The task is to find which of 12 films with (110) faces has an electron affinity of 4.70 eV, to within 0.10 eV. The electron affinity is calculated for one candidate at a time with TPSS in VASP. Relaxed structures from r2SCAN served as the starting point for these calculations.

Values of band gap from earlier calculations are available for all candidates and are given here.

| candidate | crystal structure | film | band gap (eV) |
|---|---|---|---|
| AlP(110) | zinc blende | 17.4 Å | 1.268 |
| Na2PtH6(110) | Fm-3m | 10.2 Å | 4.033 |
| LiInO2(110) | I4_1/amd | 9.2 Å | 1.764 |
| Cd2TeSe(110) | Pmn2_1 | 8.0 Å | 1.169 |
| NaI(110) | rock salt | 11.3 Å | 3.518 |
| ZnO(110) | zinc blende | 11.3 Å | 1.149 |
| H4BrN(110) | P-43m | 11.2 Å | 4.054 |
| InN(110) | zinc blende | 12.5 Å | 0.342 |
| SnO2(110) | rutile | 10.1 Å | 0.993 |
| InSb(110) | zinc blende | 9.4 Å | 0.808 |
| GaAgSe2(110) | I-42d | 8.4 Å | 1.588 |
| ZnSe(110) | zinc blende | 8.0 Å | 2.124 |

Earlier results for films with (110) faces show that those with a larger band gap mostly have a smaller electron affinity. This guides the choice of candidates.

H4BrN(110) was calculated first and gives 1.57 eV. This is below the target, so a crystal with a smaller band gap was chosen next: SnO2(110), whose band gap is 0.993 eV. It gives 6.28 eV. From the last two results, a linear estimate puts the target at a band gap of roughly 2.020 eV. Among those left, ZnSe(110) is nearest with 2.124 eV. It yielded 3.61 eV. The straight line through the two latest results meets the target at a band gap of about 1.662 eV. Among the remaining crystals GaAgSe2(110), with 1.588 eV, is closest, and its result is 4.13 eV. The last two results, joined by a straight line, point to a band gap of about 1.000 eV. ZnO(110), with 1.149 eV, is the closest remaining candidate and gives 4.68 eV. That identifies the crystal sought. The search is complete after five runs.